# Search among sheets that contain chromium for a given electron affinity

This search looked for a crystal among 12 sheets that contain chromium whose electron affinity came to 4.551 eV within 0.040 eV, calculating each candidate in turn with PBEsol in VASP. Before the search, the mean nearest-neighbour distance of each candidate was known from earlier calculations. The values were these.

| candidate | mean nearest-neighbour distance (Å) |
|---|---|
| VCrCl6 | 2.33 |
| CrBr2Cl | 2.40 |
| CrCoS2Br2 | 2.32 |
| CrSiTe3 | 2.52 |
| CrPS4 | 2.10 |
| TiCrCl6 | 2.35 |
| Cr2AsPS8 | 2.16 |
| CrGeTe3 | 2.58 |
| Cr2BrClO2 | 2.10 |
| VCr2CoCl12 | 2.28 |
| CrBr3 | 2.48 |
| CrSBr | 2.40 |

In earlier results for sheets that contain chromium, those with a larger mean nearest-neighbour distance had mostly shown a smaller electron affinity. The candidates were selected on this basis.

CrCoS2Br2 was calculated first and gave 5.493 eV. The result exceeded the target, and CrSiTe3, whose mean nearest-neighbour distance was 2.52 Å, was chosen for its larger mean nearest-neighbour distance. It gave 4.568 eV. This crystal was the one sought, and no further candidates were examined.